Target: a maximum zone-centre phonon frequency without LO shift of 454.23 cm⁻¹ ± 2.00 cm⁻¹ for GaAlP2 (P-4m2). Setting varied: biaxial strain in the (100) plane. Method: PBEsol in VASP. Runs are available only at -2.4, -1.6, -0.8 and 0 %.

We begin at 0 % and obtain 433.82 cm⁻¹. The starting run, at the edge of the range, returned a value below the target. This leaves settings on a single side. The run with -0.8 % follows and yields 442.34 cm⁻¹.

The last two results, joined by a straight line, point to about -1.92 %. We run the nearest available setting, -1.6 %, and obtain 450.47 cm⁻¹. The change was in the right direction but too small. Going further, to -2.4 %, gives 458.09 cm⁻¹. Neither -2.4 % nor -1.6 % gives a result within the tolerance, although the target of 454.23 cm⁻¹ falls between them. These are neighbouring settings, so no other choice remains. The closest result is 450.47 cm⁻¹, for -1.6 %, and a straight line between the two points reaches the target at about -1.99 %.